# In2SiGeO7 (Cm): biaxial strain in the (001) plane required for a given minimum direct gap

For In2SiGeO7 (Cm), the minimum direct gap is to be brought to 2.27 eV, within 0.02 eV, by choice of biaxial strain in the (001) plane. Each run is a calculation with PBEsol in VASP. Admissible settings: 0, +0.8, +1.6 and +2.4 %. No intermediate values can be computed.

Starting at 0 % gives 2.47 eV.

The first run, made at the end of the available range, gave too high a value. This leaves the settings on one side only. Of these, +1.6 % is next, and it yields 2.30 eV.

Not yet far enough. Continuing to +2.4 % yields 2.21 eV.

The search ends without a match. The neighbouring settings +1.6 % and +2.4 % give results on either side of 2.27 eV, and both lie outside the tolerance. The nearer of the two is +1.6 % (2.30 eV). Linear interpolation places the target at about +1.87 %.

All runs are summarised below, in the order of execution.

| strain (%) | minimum direct gap (eV) |
|---|---|
| 0 | 2.47 |
| 1.6 | 2.30 |
| 2.4 | 2.21 |